The target is a lattice parameter c of 17.511 Å for WSiC2 (R3m), to within 0.050 Å. Runs with SevenNet-l3i5 in SevenNet 0.13.0 at different values of the share of C replaced by P are used to locate it. Only the settings 0, 7.14, 12.5 and 25 % were available for the runs.

The first run, at 25 %, gives 18.401 Å. With the first run at the extreme setting and its value too high, there is no room to move outward. The search proceeds with 7.14 % and obtains 17.610 Å. The last step went the right way but not far enough, so the next run is at 0 %, further on. It gives 17.342 Å. The target of 17.511 Å lies between the results for 0 % and 7.14 %. These are neighbouring settings, and neither is within the tolerance, so the search stops without a match. Of the two, 7.14 % is closer, at 17.610 Å. Drawing a straight line between the results, the target would be reached at about 4.5 %.